Screening crystals of space group I4_1/amd for a wanted band gap

The task is to pick, from 14 crystals of space group I4_1/amd, a crystal whose band gap is 2.0 eV, within 0.2 eV. The band gap is computed with r2SCAN in VASP, one candidate after another. The table below lists the formation energy of each candidate, as known from earlier calculations.

```
candidate  formation energy (eV/atom)
MgZnO2                         -2.304
YVS4                           -1.442
ZrO2                           -3.755
HfO2                           -3.900
LiLuO2                         -3.219
SrCu2O2                        -1.549
ZrSiSe4                        -0.893
La2BiTe                        -1.606
YVSe4                          -1.200
CaHfN2                         -1.764
ZrSiO4                         -3.470
SrGa2                          -0.555
BaAg2O2                        -1.315
TiO2                           -3.372
```

In crystals of space group I4_1/amd, the formation energy and band gap have tended to move in opposite directions in earlier results: a higher formation energy mostly means a smaller band gap. That guides the search. The first candidate, ZrSiO4, gives 5.2 eV. Too high, so the next choice is SrCu2O2, whose formation energy is higher at -1.549 eV/atom. The result is 2.1 eV. With this result the crystal counts as a match for 2.0 eV, and no further candidates need to be checked.